The question was which of 11 films with (11-20) faces had an electron affinity of 4.55 eV, within 0.08 eV. We calculated the electron affinity one candidate at a time, with revPBE in VASP 6.6.1. Before these calculations, the structures were relaxed with PBEsol.

Earlier calculations gave the band gap of each candidate. The table lists them.

```
candidate	crystal structure	film	band gap (eV)
AsP(11-20)	–	9 Å, As at the surface	0.19
YNbSN2(11-20)	P-6m2	7.3 Å	0.76
CdHgTeS(11-20)	R3m	8.7 Å	1.22
GeSn2Te2Se(11-20)	P3m1	4.3 Å	0.86
Al2AsP(11-20)	R3m	13.8 Å	0.92
GeSn2C(11-20)	R3m	5.9 Å	0.19
GaAlAs2(11-20)	R3m	8.0 Å	1.08
Si2GeSn(11-20)	R3m	6.1 Å, H-capped	1.47
Si2GeC(11-20)	R3m	3.5 Å	0.87
ScAlN2(11-20)	P3m1	10.0 Å	2.23
ZrSiC2(11-20)	R3m	9.9 Å	0.81
```

The choice followed earlier results for films with (11-20) faces. In these, the electron affinity was mostly smaller where the band gap was larger.

A first calculation on AsP(11-20) gave an electron affinity of 4.64 eV. This was too high. We picked YNbSN2(11-20), with a larger band gap of 0.76 eV. The result was 4.60 eV. That result lay within the tolerance. This was the crystal looked for, found after two runs.